# Search of crystals that contain cobalt for a specified value of volume per atom

The aim is to identify which of 10 crystals that contain cobalt has a volume per atom of 13.2 Å³, within 0.3 Å³. The volume per atom is calculated for one candidate at a time, using PET-OMat-S in UPET. Each candidate is listed below together with its mean atomic mass, which is already known.

| candidate | mean atomic mass (u) |
|---|---|
| In2Co (Fddd) | 96 |
| Mn2Co5Ni (P4/mmm) | 58 |
| Li4CoF7 (F-43m) | 18 |
| Co3Rh3Ru2 (P3m1) | 86 |
| TaCo2O4 (Imma) | 52 |
| CoRu7 (Im-3m) | 96 |
| FeCo4Ni4 (I4/mmm) | 58 |
| Al3CoPtRh (Immm) | 73 |
| Co9Cu (Amm2) | 59 |
| HfCoCu2Se4 (I-42m) | 85 |

The selection of candidates is guided by earlier results for crystals that contain cobalt, in which a higher mean atomic mass mostly goes with a larger volume per atom.

1. The first candidate is TaCo2O4, whose volume per atom comes out as 11.6 Å³.
2. As the result is too low, a candidate with a higher mean atomic mass is taken next. For Co9Cu (59 u), the calculation gives 10.9 Å³.
3. The calculation for Co9Cu moves the result away from the target. Since this contradicts the rule of thumb, the mean atomic mass cannot be the only relevant factor. The search proceeds with the remaining candidates. Since the result falls short of the target, the next candidate should have a higher mean atomic mass. Al3CoPtRh, at 73 u, is selected and yields 13.3 Å³.

With this result the search is complete after three runs. The crystal matches 13.2 Å³ within the tolerance.